The aim was to find, among 12 crystals that contain niobium, a crystal whose band gap is 3.436 eV to within 0.200 eV. Each candidate was calculated separately using r2SCAN+rVV10 in the unnamed code. Listed here is the mean nearest-neighbour distance of each candidate, as obtained in earlier calculations.

| candidate | structure | mean nearest-neighbour distance (Å) |
|---|---|---|
| MgNb2S4 | Pnnm | 2.482 |
| NbPtSe4 | P2/m | 2.546 |
| Li2TaNbO6 | C2/m | 1.978 |
| CsKNb2O6 | P4/mmm | 2.189 |
| Nb2S5 | Pmmn | 2.258 |
| KNaTaNbO6 | R3 | 2.069 |
| Sr2NbBiO6 | Amm2 | 2.024 |
| NbW2MoSe4S4 | P-6m2 | 2.486 |
| NbW2MoS8 | P-6m2 | 2.422 |
| Ta8Nb2Si5 | C2/m | 2.536 |
| NbAlO4 | C2/m | 1.856 |
| Nb3Ga | Pm-3n | 2.650 |

The choice of the next candidate is guided by earlier results for crystals that contain niobium, in which a larger mean nearest-neighbour distance mostly coincided with a smaller band gap. Starting with MgNb2S4, the result is 0.618 eV. The value is too low. Moving to a smaller mean nearest-neighbour distance, the next candidate was Sr2NbBiO6, with 2.024 Å, and it gave 3.360 eV. This crystal is therefore the one that was sought.